Among 10 selenium-doped crystals that contain sulfur, we search for one whose substitution energy equals 0.37 eV to within 0.01 eV. Each candidate is calculated in turn with PET-OMAD-S in UPET. Each candidate's distance to the site's neighbours is known from earlier calculations. These values are shown below.

| candidate | crystal structure | defect | mean distance to neighbours (Å) |
|---|---|---|---|
| LaMo6S8 | R-3 | Se-doped, cell of 30 atoms | 2.59 |
| Sn2TeS | R-3m | Se-doped, cell of 28 atoms | 2.97 |
| SbAsTe2S | R3m | Se-doped, cell of 35 atoms | 2.93 |
| ZnHgS2 | P6_3mc | Se-doped, cell of 32 atoms | 2.50 |
| TeS3 | Im-3m | Se-doped, cell of 32 atoms | 2.61 |
| ZnS | zinc blende | Se-doped, cell of 32 atoms | 2.42 |
| CdZnS2 | P3m1 | Se-doped, cell of 36 atoms | 2.51 |
| Zn2HgS3 | P3m1 | Se-doped, cell of 36 atoms | 2.55 |
| PbS | rock salt | Se-doped, cell of 32 atoms | 3.01 |
| CdS | zinc blende | Se-doped, cell of 32 atoms | 2.62 |

The choice of candidates is guided by earlier results for selenium-doped crystals that contain sulfur, in which a larger distance to the site's neighbours usually came with a lower substitution energy.

We begin with Se-doped ZnHgS2, for which the calculation gives 0.13 eV.

As the value is too low, the next candidate should have a smaller distance to the site's neighbours. For Se-doped ZnS, with 2.42 Å, the calculation gives 0.37 eV.

Since this result falls within the tolerance, this is the crystal that was sought, found after two runs.